Adjusting the volume per atom to reach a target pressure in Cr (fcc)

At which volume per atom does the pressure of Cr (fcc) reach −0.1 GPa, within 1.0 GPa? To answer this I ran calculations with RPBE in VASP. Please keep in mind that the runs are restricted to 11.188, 11.674, 12.161 and 12.647 Å³.

The first run, at 11.674 Å³, gave 9.4 GPa. It is known that a smaller volume means a higher pressure. As the value was too high, the next run used 12.161 Å³, and the result was −0.4 GPa.

As this is within the tolerance, no further runs were needed. The search took two runs in total. Interpolating between the runs, exactly −0.1 GPa would be reached at about 12.146 Å³.